This experiment determines, with PBE in the unnamed code, the pressure at which MgCoAu (Amm2) has a lattice parameter c within 0.010 Å of 4.892 Å. Only the settings 0, 2.5, 5 and 10 GPa are available for the calculations.

An initial run at 5 GPa returns 4.978 Å.

At this stage the result is too high, and pressure usually shortens the lattice parameters. Setting 10 GPa is therefore run next. It gives 4.897 Å.

This meets the target of 4.892 Å within the tolerance, and the search stops here.